Here we ask which of 12 crystals that contain selenium comes within 0.200 g/cm³ of a density of 6.162 g/cm³. Calculations with PBE+D3(BJ) in GPAW are run for one candidate after another. The table below lists the mean atomic mass of each candidate, which is already known.

```
candidate	structure	mean atomic mass (u)
Al4Se3S	P-6m2	47.11
Zr2Sn2Se3S5	Pm	68.09
In2Sb2Te3Se3	Cm	109.29
Ga5InSe6	Cm	78.11
SnSe2	CdI2 type	92.22
Re2W2TeSe7	P3m1	118.37
GaInSeS	P3m1	73.89
Al2Ag2Se3S	P3m1	67.33
VSnSe2S2	P-6m2	65.29
GaSe	rock salt	74.35
ReWTe2Se2	P3m1	130.53
NbPt2Se6	C2/m	106.32
```

We can use what earlier results tell us about crystals that contain selenium. In these, the ones with a higher mean atomic mass mostly also have a higher density, and this steers the search. Starting with Al4Se3S, we find a density of 3.295 g/cm³. That is too low, so next we take a crystal with a higher mean atomic mass: Ga5InSe6, whose mean atomic mass is 78.11 u. It gives 5.120 g/cm³. A linear estimate from the last two results suggests a mean atomic mass of roughly 95.81 u. SnSe2, with 92.22 u, is the nearest candidate left, and its result is 6.012 g/cm³. This is the crystal that meets the target, found after three runs.